**Search among crystals that contain ruthenium for a target density of states near the Fermi level**

Among 12 crystals that contain ruthenium, one with a density of states near the Fermi level of 0.30 states/eV per atom is sought. The tolerance is 0.03 states/eV per atom. Calculations use TPSS in VASP and cover one candidate per run. The geometries come from a prior relaxation with PBE. Known mean atomic masses of the candidates:

| candidate | mean atomic mass (u) |
|---|---|
| RuMoN2 (P-6m2) | 56.26 |
| Ni3RuSi2Ge2 (Pm) | 59.82 |
| SrRuO3 (cubic perovskite) | 47.34 |
| CoIr2Ru (C2/m) | 136.11 |
| SmRuSi (P4/nmm) | 93.17 |
| Ru2Mo2CN3 (P3m1) | 56.01 |
| NbRuPb2O6 (P4/mmm) | 70.44 |
| AlGaCoRu (P4mm) | 64.18 |
| BaSrRu2O6 (Imm2) | 52.31 |
| TaRuN2 (P-6m2) | 77.51 |
| IrRuGe2 (Pmc2_1) | 109.64 |
| Al2NiRu (P4/mmm) | 53.43 |

Guide for the search: earlier results for crystals that contain ruthenium. In these, the density of states near the Fermi level is mostly higher where the mean atomic mass is higher. AlGaCoRu is calculated first. It gives 0.56 states/eV per atom. Too high. The next pick is BaSrRu2O6, whose mean atomic mass is lower, at 52.31 u. It gives 0.30 states/eV per atom. The tolerance is met. This crystal is the result of the search.